Which of 12 films that contain chlorine has an electron affinity of 1.9 eV, within 0.2 eV? To answer this, the candidates are calculated one at a time with PBEsol in GPAW. Earlier calculations give the mean nearest-neighbour distance for every candidate. They are listed below.

```
candidate	crystal structure	film	mean nearest-neighbour distance (Å)
Rb2CdCl4(100)	I4/mmm	7.8 Å	2.7452
CaClF(111)	–	8 Å, F at the surface	2.7776
Rb2PdCl6(111)	Fm-3m	22.8 Å	2.5682
RbKCl2(11-20)	R-3m	11.3 Å	3.0923
CsICl2(10-10)	R-3m	3.6 Å	2.7322
Rb2CuBr2Cl2(001)	Cmce	7.1 Å	2.5850
Cs2TeCl6(111)	Fm-3m	6.0 Å	2.7632
CsLi2Cl3(110)	Cmcm	21.9 Å	2.5116
Cs2SnCl6(110)	Fm-3m	3.7 Å	2.6680
CsKCl2(110)	–	9 Å, Cs at the surface	3.0971
RbCl(110)	CsCl type	16.5 Å	3.3407
BaSrCl4(101)	P4/mmm	12.3 Å	3.0234
```

Among films that contain chlorine, the mean nearest-neighbour distance and the electron affinity mostly move in opposite directions. So a larger mean nearest-neighbour distance points to a smaller electron affinity. This guides the next choice.

The search begins with CsICl2(10-10), which gives 3.7 eV. This is too high. So the next candidate should have a larger mean nearest-neighbour distance. It is BaSrCl4(101), with a mean nearest-neighbour distance of 3.0234 Å. It gives 2.0 eV. This crystal fits. Two runs were made in all.